At what strain along [001] under uniaxial stress does NaAlH2CO5 (Imma) reach a transverse strain of 0.4 %, to within 0.1 %? To find out, we run PBEsol calculations in VASP at several settings. The set of settings that can be run is fixed to -2, -1, +1 and +2 %.

Running at +2 % first, we obtain -0.8 %. Running -1 % next gives 0.4 %. This setting was chosen because the value was too low and a crystal that is stretched in one direction usually shrinks across it. The result falls within the tolerance, which completes the search.